**Picking out one of the crystals that contain aluminium by its effective electron mass**

The question is which of 12 crystals that contain aluminium reaches an effective electron mass of 0.82 mₑ, give or take 0.03 mₑ. Each candidate gets its own AM05 calculation in SIESTA. All structures had already been relaxed with r2SCAN before these calculations. Earlier calculations give us the band gap for each candidate, listed here:

```
candidate    structure  band gap (eV)
AlB2N3          Cmc2_1           4.26
Sr2NbAlO6       P4/mmm           0.40
ScAlGaInAs4         Pm           0.70
AlInO3            Imma           1.83
LaYAl2O6         I-42m           3.59
AlGaB2N4           R3m           2.61
GaAlP2          Pmc2_1           1.37
La2LuAlO6        P-6m2           3.38
La2ScAlO6        P-6m2           3.21
AlGaIn3P5         Imm2           1.24
Al4GaAsP4          R3m           1.36
AlGa2InO6           R3           2.63
```

Earlier results for crystals that contain aluminium show that those with a larger band gap mostly have a larger effective electron mass. We can use that to guide the choice.

Starting with AlGaB2N4, the result is 0.41 mₑ. Since the result is below the target, we pick LaYAl2O6 with its larger band gap of 3.59 eV. That gives 0.61 mₑ. This is too low. A crystal with a larger band gap is next. This is AlB2N3, with a band gap of 4.26 eV. It gives 0.88 mₑ. If you put the results so far next to the rule that guided the search, the window for band gap is 3.59 eV to 4.26 eV. That's where the crystal we're after should be. The trouble is that none of the remaining candidates lands there. Our nearest result is for AlB2N3: 0.88 mₑ.